The task is to find the pressure at which CdS (zinc blende) has a band gap of 1.16 eV. A deviation of 0.03 eV is allowed. Each run is a calculation with LDA, done in the unnamed plane-wave code. The allowed settings are -2, -1, 0, 0.9, 2.1, 4.5, 9, 15, 22.5 and 30 GPa. We cannot run a calculation at any other setting.

We start at 0 GPa. The result is 0.95 eV.

The value falls short of the target. A second point is needed to see the trend. At 15 GPa we get 1.24 eV.

A linear estimate from the last two runs gives about 10.86 GPa. The nearest available setting is 9 GPa. There we get 1.15 eV.

This is within the tolerance, so the search ends.